## Crystals that contain potassium screened for a target formation energy

Which of the 14 crystals that contain potassium reaches a formation energy of -1.30 eV/atom, within 0.10 eV/atom? The candidates are calculated in turn with PBE, using VASP 6.6.1. Earlier calculations give the volume per atom for each candidate, as shown below.

\begin{tabular}{lr}
\hline
candidate & volume per atom (Å³) \\
\hline
KLa2TaO6 (P4mm) & 15.62 \\
KLaHf2O6 (Amm2) & 14.10 \\
KPb2IO6 (Fm-3m) & 15.93 \\
KMnF3 (cubic perovskite) & 15.34 \\
K2Mg2BiSb (P4mm) & 33.53 \\
KLaZr2O6 (Amm2) & 14.51 \\
K2TeBr6 (Fm-3m) & 36.54 \\
K2MgPbO4 (F-43m) & 23.64 \\
K2Si2Pb2O7 (P-3) & 17.20 \\
K5LiF6 (P-3m1) & 17.89 \\
KNbO3 (R-3) & 15.68 \\
KLiTa2O6 (Cmmm) & 12.71 \\
KLi2AuO2 (Imm2) & 16.03 \\
KCuPbN2 (P-4m2) & 20.28 \\
\hline
\end{tabular}

Among crystals that contain potassium, a larger volume per atom has mostly been found together with a higher formation energy in earlier results. The search makes use of this.

The calculation for K2Si2Pb2O7, the first candidate, yields -2.14 eV/atom. The result falls short of the target. The next candidate therefore has a larger volume per atom: K2MgPbO4 (23.64 Å³), which gives -1.32 eV/atom. With this value the target of -1.30 eV/atom is met within the tolerance, and this crystal is taken as the one sought.